Among 13 crystals that contain bismuth, we search for one with a band gap of 0.63 eV, within 0.10 eV. Candidates are calculated one at a time with HSE06 in VASP 6.6.1. The crystal structures were relaxed beforehand with PBEsol.

Known values of the mean atomic mass for the candidates:

```
candidate         structure  mean atomic mass (u)
Li2NbBiO6              C2/m                  41.2
Al5BiSb4                R3m                  83.1
Mg2BiCl                 R3m                  73.3
AlGaBiSb               P3m1                 106.9
BiSb               wurtzite                 165.4
ScAlBi2O6               R-3                  58.6
NaZr2BiO6            P4/mmm                  51.0
Al2BiAs                P3m1                  84.5
AlBiO3     cubic perovskite                  56.8
AuBiPI                  R3m                 141.0
CdBiBrO2             P2_1/m                  86.7
ScPb2BiS6             Fm-3m                  86.1
AlFeBi2O6                R3                  59.7
```

For crystals that contain bismuth, earlier results show that a higher mean atomic mass mostly goes with a smaller band gap, and the choice of candidates follows this.

We start with AuBiPI, which gives 0.00 eV. Too low, so we move to a lower mean atomic mass: AlGaBiSb, with 106.9 u, gives 0.32 eV. Linear estimation from the last two results suggests a mean atomic mass near 73.9 u. Among the remaining crystals, Mg2BiCl with 73.3 u is closest and gives 0.59 eV. The result is within tolerance, and the search ends with this crystal after three runs.